The question was at which biaxial strain in the (0001) plane the band gap of LiAlO2 (R-3m) came to 6.59 eV, within 0.07 eV. This was answered by PBE calculations in FLEUR MaX-R8.1. Structures used here came from an earlier relaxation with PBEsol. Runs were possible only at -2.4, -1.2, 0, +1.2 and +2.4 %.

The series began at 0 %, with a result of 6.46 eV. Too low. With only one point the direction was not known, so a second run followed at +2.4 %, giving 5.78 eV. The result moved away from the target, so the setting was changed to −1.2 %, on the other side. Result: 6.81 eV. No setting met the target of 6.59 eV. The neighbouring settings −1.2 % and 0 % bracketed it, but neither result was within the tolerance. The closest was 0 %, with 6.46 eV. A straight line between the two results reached the target at about −0.4 %.

The runs were as follows, in the order they were done.

```json
[
  {"strain (%)": 0, "band gap (eV)": 6.46},
  {"strain (%)": 2.4, "band gap (eV)": 5.78},
  {"strain (%)": -1.2, "band gap (eV)": 6.81}
]
```